Take 12 crystals that contain lithium. We look for a linear thermal expansion coefficient at 300 K of 14.68 ×10⁻⁶/K, with a tolerance of 0.70 ×10⁻⁶/K. We calculate one crystal after another with PBEsol in Quantum ESPRESSO.

First, the known values. Earlier calculations give each candidate's bulk modulus, as listed here.

```
candidate              bulk modulus (GPa)
LiCu2Si (Heusler)                   123.4
LiGa (Fd-3m)                         48.9
LiAg3Br4 (Pm-3m)                     46.7
Li2AgAu (Heusler)                    60.7
Li2AuSn (F-43m)                      66.0
LiIr (WC type)                      156.8
Li2AlPt (F-43m)                      91.3
LiMgAs (half-Heusler)                48.7
Li2MgIn (Heusler)                    33.2
Li2InRh (F-43m)                      80.2
LiBeP (P4/nmm)                       64.8
Li2MgTl (Heusler)                    30.5
```

We can lean on earlier results for crystals that contain lithium. In those, the linear thermal expansion coefficient at 300 K is mostly smaller where the bulk modulus is higher. So we pick candidates with that in mind.

1. First up is Li2MgIn, which gives 31.39 ×10⁻⁶/K.
2. That is too high. So we want a crystal whose bulk modulus is higher. We take Li2AlPt, with a bulk modulus of 91.3 GPa. It gives 14.30 ×10⁻⁶/K.

This is close enough to 14.68 ×10⁻⁶/K. So this crystal is the one we wanted.